Which of 11 crystals that contain selenium has a minimum direct gap of 0.916 eV, within 0.050 eV? The minimum direct gap is calculated with RPBE in GPAW, one candidate at a time. Structures were relaxed beforehand with PBEsol.

The mean atomic mass of each candidate is already known:

```
candidate	structure	mean atomic mass (u)
Mg3Hg3Se2S4	Cm	80.1
Sn2PbTe2Se	P3m1	129.8
Zn3Te2Se	P3m1	88.4
ZrHf3Se8	P-42m	104.9
Ge2Bi2Te4Se	Cm	128.1
Ge2Pb4TeSe4S	Amm2	120.8
MgCdSe2	I-42d	73.7
Zn2Cd2SeS3	Cm	66.3
CdPb2SeS2	P-3m1	111.7
Rb2Se3	Cmc2_1	81.6
Bi2SeO2	I4/mmm	105.8
```

Guide for crystals that contain selenium, from earlier results: a higher mean atomic mass mostly comes with a smaller minimum direct gap.

1. First: Ge2Pb4TeSe4S, with a minimum direct gap of 0.602 eV.
2. Too low, so next is Bi2SeO2, with its lower mean atomic mass (105.8 u). It comes out at 1.565 eV.
3. On a straight line through the last two points, the target lies near a mean atomic mass of 115.9 u. CdPb2SeS2 (111.7 u) is nearest and yields 0.894 eV.

That matches the target of 0.916 eV, so this is the crystal sought. The search ends after three runs.